# Tuning of the volume per atom of SiO2 (P6_3/mmc) by share of Si replaced by Ti

The share of Si replaced by Ti at which the volume per atom of SiO2 (P6_3/mmc) reaches 20.58 Å³ within 0.40 Å³ is sought. It is determined by PBEsol calculations with Quantum ESPRESSO. Results can be obtained at 0, 25, 50, 75 and 100 % and at no intermediate or additional settings.

At 100 %, a value of 24.16 Å³ is obtained.

With the end of the range already tried and found too high, the remaining settings all lay on one side. Of these, 50 % was chosen next. It gave 20.57 Å³.

This result lies within the tolerance of the target value, so no further runs were made.

From interpolation between the runs, about 50.1 % would give exactly 20.58 Å³.